**Adjusting pressure to reach a target density in Co3IrMo4 (Pmm2)**

This search looks for the pressure that brings the density of Co3IrMo4 (Pmm2) to 12.19 g/cm³ within 0.01 g/cm³. All runs use PBEsol in VASP. For now, the runs are limited to the settings 0, 2, 4 and 6 GPa.

A first run at 0 GPa comes out at 11.95 g/cm³. The value so far is too low. Because pressure raises the density, the next run uses 2 GPa, which gives 12.03 g/cm³. Following a linear estimate from the last two results, the target lies near 6.0 GPa, so the next run is at 6 GPa. It gives 12.19 g/cm³. Here the result falls within the tolerance around the target 12.19 g/cm³, and the search ends.